**Finding the biaxial strain in the (10-10) plane that gives Ga5InN6 (P31m) a chosen in-plane stress**

For Ga5InN6 (P31m), the biaxial strain in the (10-10) plane is sought at which the in-plane stress comes to −6.7 GPa (within 0.7 GPa). The runs use PBEsol in VASP. Only the settings -2, -1, +1 and +2 % are available for runs.

Starting at +2 %, the result is 6.8 GPa. −1 % is chosen next, because the value is too high and more stretching needs more tensile stress. It gives −3.5 GPa.

The last two runs give a linear estimate of about −1.9 %. At −2 %, the nearest available setting, the result is −7.0 GPa. The run at −2 % gives −7.0 GPa and meets the target. In all, three runs were needed.